### Search over biaxial strain in the (001) plane for a target minimum direct gap in Al4As3P (Pmm2)

We search for the biaxial strain in the (001) plane at which the minimum direct gap of Al4As3P (Pmm2) reaches 1.684 eV within 0.010 eV, computing each run with r2SCAN+D3(BJ) in GPAW. Runs are possible only at 0, +1, +2 and +3 %, and the search therefore stays within this set.

At 0 %, the first calculation yields 1.760 eV. With the first setting at the edge of the range and its value too high, the search has only one direction to go. It proceeds to +2 %, which gives 1.579 eV.

A straight line through the last two runs reaches the target at about +0.8 %. The nearest available setting is +1 %, and it gives 1.690 eV. This is close enough to the target of 1.684 eV, and the protocol ends after three runs.